The task is to find the biaxial strain in the (001) plane at which the band gap of HBr (Cmc2_1) reaches 5.29 eV, within 0.01 eV. Calculations with r2SCAN+D3(BJ) in GPAW answer it. Only -2.4, -1.2, 0, +1.2 and +2.4 % can be used. Other settings are not available for runs.

A first calculation at 0 % gives 5.25 eV. Too low so far. To find the direction, the next run is at -1.2 %. The result is 5.22 eV. A linear estimate from the last two runs points to about +1.6 %. The closest setting that can be used is +1.2 %. The result there is 5.28 eV. This lies within the tolerance. The search took three runs.